The strain along [1-100] under uniaxial stress is varied for SiO2 (P6_422). The aim is a uniaxial stress of 1.9 GPa, with a tolerance of 0.2 GPa. VASP 6.6.1 computes each run with PBEsol. Only the following settings can be computed: -1.5, -0.75, +0.75 and +1.5 %.

First run: at +0.75 %, the value is 0.9 GPa. The value so far is too low. We know that more stretching needs more tensile stress. The next setting is therefore +1.5 %. It gives 1.9 GPa. This is within the tolerance. The search ends.